### Share of Li replaced by Ag required for a target entropy at 298 K in Li (fcc)

For Li (fcc), the share of Li replaced by Ag giving an entropy at 298 K of 41.3 J/(K·mol of atoms), within 0.8 J/(K·mol of atoms), was sought. The runs used PBEsol in VASP. Runs were available for 0, 25, 75 and 100 %, and only for these.

A first run was made at 0 %. It gave 26.2 J/(K·mol of atoms).
The value from the first run was too low. That run had used an extreme setting, so all remaining settings lay on one side of it, and 25 % came next, giving 29.3 J/(K·mol of atoms).
The step had been in the right direction but too short. The next run, at 75 %, went further and gave 36.2 J/(K·mol of atoms).
Since the last step had not gone far enough, the search continued to 100 %. The result was 41.3 J/(K·mol of atoms).
This was within the tolerance, and the search ended after four runs.